For MgZnSe2 (P3m1), the aim is to locate the share of Mg replaced by Cd at which the lattice parameter a equals 4.0421 Å within 0.0020 Å. The runs below were done with LDA in VASP 6.6.1. For this question the available runs cover 0, 33.3, 66.7 and 100 % only.

Starting at 100 %, the calculation gives 4.0812 Å. Too high at the extreme setting, so the next run moves inward. At 33.3 % the result is 4.0489 Å. Still short of the target after a step in the right direction, the next run goes on to 0 % and gives 4.0412 Å. This meets the target of 4.0421 Å within the tolerance, and the search is complete. Exactly 4.0421 Å would correspond, by interpolation between the runs, to about 3.9 %.